### Exercise: a search through crystals of four elements for a chosen bulk modulus

The task is to find, among 15 crystals of four elements, a crystal whose bulk modulus is 129.29 GPa within 6.00 GPa. We use optB88-vdW in SIESTA and calculate one candidate after the other. The following table shows the volume per atom for all candidates, known from earlier calculations.

```
candidate   structure  volume per atom (Å³)
Mg4SiSnO8       F-43m                 10.81
Cd2SnPbP4         I-4                 27.53
ScAlInN3         P3m1                 11.13
FeCoNiPt         Pmmm                 12.44
InBSbP            R3m                 22.78
Mg4SiPbO8       F-43m                 11.20
NbAlPb2O6       Fm-3m                 12.41
GaInSbP           R3m                 28.53
Zn6Te2Se3S       P3m1                 24.57
Mg2InAgSe4      I-42m                 27.91
Ba2ZrPbO6       Fm-3m                 15.75
CdPbPF         P4/nmm                 20.76
Cd3HgSeS3        P3m1                 27.18
Li5AgSO2       P4/mmm                 13.62
ZnBeTeSe         P3m1                 23.17
```

For crystals of four elements, a larger volume per atom mostly goes with a lower bulk modulus, according to earlier results. This helps us decide which candidate to try.

1. Our first run is for Zn6Te2Se3S, which gives 63.07 GPa.
2. Too low. Next is Li5AgSO2, whose volume per atom is smaller, at 13.62 Å³. Its result is 50.59 GPa.
3. This goes against the rule of thumb: Li5AgSO2 takes us further from the target. Clearly the volume per atom is not the only factor, and the search goes on. We need a higher result, which points to a smaller volume per atom. Mg4SiSnO8, with 10.81 Å³, gives 149.13 GPa.
4. Drawing a straight line through the last two points, we expect the target at a volume per atom of about 11.38 Å³. We pick Mg4SiPbO8, whose volume per atom of 11.20 Å³ is nearest, and get 133.96 GPa.

This is within the tolerance, so this crystal is the one we were looking for.